**The change in volume per atom of point defects in crystals that contain selenium: looking for a match**

Using PET-OMat-S+D3(BJ) in UPET 0.3.1, we calculate the change in volume per atom of 11 point defects in crystals that contain selenium, one at a time, until we find one at −0.66 % within 0.10 %.

From earlier calculations, we already know the distance to the site's neighbours of each candidate. The table below lists these values.

| candidate | crystal structure | defect | mean distance to neighbours (Å) |
|---|---|---|---|
| SiSe2 | Ibam | Cu-doped, cell of 36 atoms | 2.36 |
| ZrSe2 | CdI2 type | Ti-doped, cell of 27 atoms | 2.59 |
| Ga4TeSe2S | P3m1 | Bi-doped, cell of 32 atoms | 2.75 |
| SrMgSe2 | R-3m | Rb-doped, −1.5% biaxial strain in the (0001) plane, cell of 28 atoms | 3.16 |
| W2Mo2Se3S5 | P3m1 | Br-doped, cell of 36 atoms | 2.59 |
| WMoSe2S2 | P3m1 | Sc-doped, cell of 24 atoms | 2.54 |
| Hf3SeS5 | P3m1 | Sb-doped, cell of 36 atoms | 2.90 |
| GaSe | R3m | As-doped, cell of 28 atoms | 2.43 |
| ZnHgSeS | P3m1 | Cu-doped, cell of 36 atoms | 2.37 |
| WMo3Se7S | P3m1 | I-doped, cell of 36 atoms | 2.73 |
| GeSn3Se8 | P-3m1 | Ga-doped, cell of 36 atoms | 2.63 |

Earlier results for point defects in crystals that contain selenium show that those with a larger distance to the site's neighbours mostly have a larger change in volume per atom as well. We use this to guide the choice among the candidates.

Starting with I-doped WMo3Se7S, we find a change in volume per atom of 1.16 %. The value lies above the target, so we turn to Cu-doped ZnHgSeS, whose distance to the site's neighbours of 2.37 Å is smaller. It comes out at −0.75 %. This crystal matches the target of −0.66 %, so the search ends after two runs.